Locating a wanted density of states near the Fermi level among crystals that contain nickel

This entry searches 9 crystals that contain nickel for a density of states near the Fermi level of 1.26 states/eV per atom within 0.03 states/eV per atom, calculating one candidate at a time by r2SCAN+SOC in VASP. Before these calculations I relaxed the crystal structures with a different method, r2SCAN. The mean atomic mass of each candidate is already known and is listed below.

```
candidate	structure	mean atomic mass (u)
Ni2Cu7	P-31m	62.5
CoNi	CsCl type	58.8
MnNi4Ge3	Im-3m	63.4
Ni3Pt	Cu3Au type	92.8
MnAlNi2	Heusler	49.8
V2CoNi2Si4	P3m1	43.4
NiAu	CsCl type	127.8
Al4Ni3Ru	P4/mmm	48.1
AlNi4Ge3	Im-3m	60.0
```

In earlier results for crystals that contain nickel, crystals with a higher mean atomic mass mostly had a higher density of states near the Fermi level. I rely on this when picking the next candidate.

I start with Al4Ni3Ru and obtain 0.34 states/eV per atom.

Since the result lies below the target, I choose a candidate with a higher mean atomic mass. It is Ni3Pt (92.8 u), and the result is 1.26 states/eV per atom.

This is the crystal I was looking for.